### The minimum direct gap of films that contain tellurium compared with a target value

Which of 10 films that contain tellurium has a minimum direct gap of 1.397 eV, within 0.050 eV? The minimum direct gap is calculated for one candidate at a time, with LDA in Quantum ESPRESSO. The mean nearest-neighbour distance of each candidate, known from earlier calculations, is listed in the following table.

```
candidate         crystal structure    film  mean nearest-neighbour distance (Å)
Cd2TeSe(11-20)                 P3m1   6.6 Å                                2.610
Cs2TeCl6(111)                 Fm-3m  17.4 Å                                2.757
Cd5Te4S(11-20)                  R3m   6.7 Å                                2.658
ZnCd2Te2S(010)                 Imm2   6.5 Å                                2.542
ZnHgTeSe(11-20)                 R3m   8.5 Å                                2.503
Y2Ni2SiTe(11-20)                R3m   8.6 Å                                2.459
Zn3Hg2Te4Se(010)               Imm2   4.3 Å                                2.551
CdTe(110)               zinc blende   4.5 Å                                2.714
Pb2TeSe(11-20)                 R-3m   4.4 Å                                2.841
Hg3TeS2(11-20)                 P3m1   8.5 Å                                2.512
```

A trend known from earlier results for films that contain tellurium was used: a larger mean nearest-neighbour distance mostly goes with a larger minimum direct gap. The first candidate is Y2Ni2SiTe(11-20), and its minimum direct gap comes out as 0.216 eV. The last value lies below the target. Moving to a larger mean nearest-neighbour distance, Cd5Te4S(11-20) (2.658 Å) is calculated, and 1.409 eV is obtained. The target 1.397 eV is thereby met, so this crystal was taken as the one looked for.